Our task is to find, among 15 crystals that contain aluminium, a crystal whose minimum direct gap is 3.178 eV, within 0.100 eV. Each candidate is calculated in turn with TM, using VASP.

Earlier calculations give the following values of volume per atom for the candidates.

| candidate | structure | volume per atom (Å³) |
|---|---|---|
| VAlO4 | Cmcm | 10.727 |
| AlN | wurtzite | 10.392 |
| Ba2TaAlO6 | Fm-3m | 12.656 |
| AlSb | P4_2/mnm | 30.474 |
| LiAlC | half-Heusler | 9.637 |
| Sc2AlInN4 | Cmmm | 11.002 |
| AlSb | zinc blende | 28.982 |
| Al2Se2S | Cm | 23.187 |
| AlAs | P4_2/mnm | 23.692 |
| AlB2N3 | Imm2 | 7.243 |
| AlSiCN | P3m1 | 10.341 |
| Al2AsP | R3m | 21.398 |
| Al2GaAs2P | Imm2 | 21.729 |
| ScAl2N3 | Immm | 9.411 |
| Al2O3 | R3m | 9.071 |

We let earlier results for crystals that contain aluminium guide the choice. In those, a larger volume per atom mostly came with a smaller minimum direct gap.

Starting with Al2GaAs2P, we obtain 1.707 eV.

The result is below the target. We therefore try Sc2AlInN4, with a smaller volume per atom of 11.002 Å³, and obtain 0.997 eV.

The value for Sc2AlInN4 lies further from the target, which the rule of thumb did not predict. So the volume per atom is not all that matters, and we go on. We fall short of the target, so the next candidate is AlB2N3, with a smaller volume per atom of 7.243 Å³. Its result is 3.262 eV.

This is the crystal we were looking for, and the search ends here after three runs.